### The share of C replaced by Ge that brings SiC (P6_3mc) to the wanted lattice parameter a

The task is to find the share of C replaced by Ge at which SiC (P6_3mc) has a lattice parameter a of 3.739 Å, within 0.040 Å. I use r2SCAN calculations in the unnamed code for it. The available runs cover 0, 50, 75 and 100 %, with nothing in between.

The first run, at 50 %, gives 3.461 Å.

The value is too low. With only one run I cannot tell the direction, so I try 75 % next and get 3.718 Å.

This meets the target 3.739 Å within the tolerance, so no further runs are needed.